# Search over biaxial strain in the (001) plane for a target density of AlPTe2S2 (C2)

Calculations with PBE+D3(BJ) in VASP were used to find at which biaxial strain in the (001) plane the density of AlPTe2S2 (C2) came to 3.63 g/cm³, within 0.01 g/cm³. The calculations could be set up only at the following settings: -1.5, 0, +1.5 and +3 %.

The starting point was 0 %, where the value came out as 3.67 g/cm³. At this point the result was too high. It is known that stretching a crystal usually lowers its density, so the search moved to +3 %. This gave 3.60 g/cm³. A straight line through the last two runs reached the target at about +1.7 %. The nearest available setting was +1.5 %, which gave 3.63 g/cm³. Since this lay within the tolerance, the search was complete.